The question is which of 9 crystals of space group I4/m has an elastic constant C44 of 59.70 GPa, within 2.00 GPa. To answer it, the elastic constant C44 is calculated with EAM in LAMMPS 22 Jul 2025, one candidate after the other.

Below, the mean nearest-neighbour distance of each candidate is given as found in earlier calculations.

| candidate | mean nearest-neighbour distance (Å) |
|---|---|
| Al4Pt | 2.79 |
| Pt4W | 2.79 |
| Pd4W | 2.78 |
| TaPt4 | 2.78 |
| AgW4 | 2.76 |
| Ni2CuPt12 | 2.68 |
| CoNi2Pt12 | 2.68 |
| AlPt4 | 2.77 |
| Co2NiPt12 | 2.68 |

The choice here is guided by earlier results for crystals of space group I4/m: a larger mean nearest-neighbour distance mostly comes with a lower elastic constant C44.

1. Calculating AgW4 first gives an elastic constant C44 of 133.16 GPa.
2. Too high. A larger mean nearest-neighbour distance should help, so Al4Pt (2.79 Å) comes next and yields 55.40 GPa.
3. This is too low, so a crystal with a smaller mean nearest-neighbour distance is tried next: Pd4W, whose mean nearest-neighbour distance is 2.78 Å. It gives 58.90 GPa.

With this result, the search has found its crystal after three runs.